**Adjustment of biaxial strain in the (0001) plane to set the mean nearest-neighbour distance of MgZnCd2S4 (P3m1)**

Calculations with PBEsol in Quantum ESPRESSO were used to find the biaxial strain in the (0001) plane giving MgZnCd2S4 (P3m1) a mean nearest-neighbour distance of 2.4301 Å, within 0.0005 Å. Runs were possible only at the following settings: 0, +0.5, +1 and +1.5 %.

The run at 0 % came first and gave 2.4195 Å. So far the value had been too low. It is known that stretching a crystal usually moves its atoms apart. On that basis +0.5 % was chosen next, and it gave 2.4230 Å. From the last two runs, a linear estimate pointed to about +1.51 %. At +1.5 %, the nearest setting available, the result was 2.4300 Å. The result fell within the tolerance, and no further runs were needed.